At which biaxial strain in the (001) plane does the density of BaSrZr2O6 (Amm2) come to 5.34 g/cm³, within 0.02 g/cm³? This question is answered here with SevenNet-0 calculations in SevenNet 0.13.0. Only the settings 0, +1.2, +2.4 and +3.6 % were available for the runs.

A first run was made at 0 % and gave 5.53 g/cm³.

Physics gives a clear hint here: stretching a crystal usually lowers its density. With the value too high, the next setting to try was +1.2 %, and it produced 5.45 g/cm³.

A linear estimate from the last two runs puts the target near +2.9 %, so I chose the nearest available setting, +2.4 %, where the result is 5.37 g/cm³.

Because the last step was in the right direction but too small, +3.6 % was tried next, further along, and it gives 5.29 g/cm³.

Neither +2.4 % nor +3.6 % meets the tolerance, although the target of 5.34 g/cm³ lies between their results and the two settings are neighbours. The closest result is 5.37 g/cm³, from +2.4 %. Drawing a straight line between both results gives about +2.9 % for the target.